Which of 11 crystals that contain lithium has a Debye temperature of 293 K, within 6 K? To answer this, the Debye temperature is calculated for one candidate at a time with PET-MAD-S 1.6 in UPET 0.3.1. For each candidate, the volume per atom is known from earlier calculations and is given here.

\begin{tabular}{lrr}
\hline
candidate & structure & volume per atom (Å³) \\
\hline
NaLi2Sc3N3Cl3 & Cm & 14.8 \\
NaLiSn4As4 & P2/m & 24.7 \\
LiAu4 & R-3m & 16.9 \\
LiSbS2 & R-3m & 20.4 \\
LiAlAg2 & Heusler & 15.6 \\
LiZnSb & half-Heusler & 21.1 \\
Li4BrCl3 & Pm-3m & 17.7 \\
LiSbS3 & R3c & 20.1 \\
Li4AgCl5 & I4/mmm & 18.3 \\
LiInS2 & P3m1 & 22.9 \\
NaLiVBiO6 & R3 & 11.8 \\
\hline
\end{tabular}

Among crystals that contain lithium, a larger volume per atom has mostly gone with a lower Debye temperature in earlier results. The choice of candidate follows this.

For the first candidate, LiSbS2, the Debye temperature comes out as 322 K.

This is too high, so a crystal with a larger volume per atom comes next: LiZnSb, whose volume per atom is 21.1 Å³. It gives 291 K.

The result matches the target of 293 K within the tolerance, so this is the crystal that was looked for.